## Finding a target ionisation energy in films that contain hafnium

Among 12 films that contain hafnium, we look for an ionisation energy of 5.119 eV within 0.080 eV. Candidates are run one after another, with PBEsol in GPAW. For each candidate, the band gap is known from earlier calculations:

\begin{tabular}{lrrr}
\hline
candidate & crystal structure & film & band gap (eV) \\
\hline
HfTiTeO3(001) & – & 7 Å, Te at the surface & 0.5 \\
ZrHfO4(010) & Pmmn & 3.6 Å & 3.6 \\
Hf3V2O10(001) & – & 8 Å, V at the surface & 0.7 \\
Hf2In2O7(010) & C2/m & 13.5 Å & 2.6 \\
BaHfN2(11-20) & R3m & 3.6 Å & 1.0 \\
SrHfO3(100) & I4/mcm & 8.6 Å & 3.7 \\
CaHfO2F2(11-20) & R3m & 3.7 Å & 4.3 \\
Cs2HfS3(010) & P2\_1/m & 5.8 Å & 1.8 \\
HfPbO3(001) & Pnma & 11.6 Å & 2.1 \\
SrHf2PbO6(100) & I-42m & 11.4 Å & 2.9 \\
Y2HfSiO7(010) & Cm & 4.6 Å & 3.3 \\
HfGeTe4(110) & Cmc2\_1 & 3.8 Å & 1.2 \\
\hline
\end{tabular}

For films that contain hafnium, those with a larger band gap mostly have a higher ionisation energy. We use this to choose the next candidate. The search begins with Hf3V2O10(001). The result is 4.824 eV. Below target. BaHfN2(11-20) has a larger band gap, 1.0 eV, and gives 3.222 eV. BaHfN2(11-20) does not follow the rule of thumb and lands further off. The band gap is not the whole story. We go on. Since the result is too low, the next candidate has a larger band gap: ZrHfO4(010), at 3.6 eV, giving 6.130 eV. From the last two results, a straight line gives about 2.7 eV for the band gap. We take Hf2In2O7(010) (2.6 eV) and get 7.032 eV. The result for Hf2In2O7(010) moved away from the target, against the rule of thumb. So the band gap is not all that counts. We continue. Since the result is too high, the next candidate has a smaller band gap: HfGeTe4(110), at 1.2 eV, giving 5.066 eV. The result meets the target of 5.119 eV, so this is our crystal.